The goal is a minimum direct gap of 2.2 eV, to within 0.1 eV, among 11 crystals that contain sulfur. Candidates are calculated one after another with HSE06@PBE in GPAW 26.7.0. Structures were relaxed beforehand with PBEsol.

The mean atomic mass of each candidate, known beforehand, is listed below.

| candidate | structure | mean atomic mass (u) |
|---|---|---|
| AlInS3 | P6_3/mmc | 47.60 |
| Zn2SeS | Pmn2_1 | 60.45 |
| CsInS2 | I-42d | 77.96 |
| LaPS4 | I-4 | 49.69 |
| BaHfS3 | P3m1 | 82.40 |
| ZnHgS2 | P2 | 82.52 |
| ZrHfS4 | P-4m2 | 66.33 |
| MgCdS2 | R-3m | 50.21 |
| CsCSN | Pnma | 47.75 |
| NaY3TeSeS3 | P-6 | 65.83 |
| Cs4H4Se3SO16 | P1 | 37.88 |

Among crystals that contain sulfur, a higher mean atomic mass has mostly gone with a smaller minimum direct gap in earlier results, and the search uses this.

1. The calculation for ZnHgS2, the first candidate, yields 1.4 eV.
2. Too low, so next comes a crystal with a lower mean atomic mass: ZrHfS4, at 66.33 u. It gives 1.9 eV.
3. A straight line through the last two results gives a target mean atomic mass of about 56.62 u. Zn2SeS, at 60.45 u, is the closest one left and yields 2.7 eV.
4. The linear estimate is a mean atomic mass of about 64.12 u. Of the remaining candidates, NaY3TeSeS3 comes closest with 65.83 u, and it gives 2.2 eV.

This is the crystal that was looked for. Total: four runs.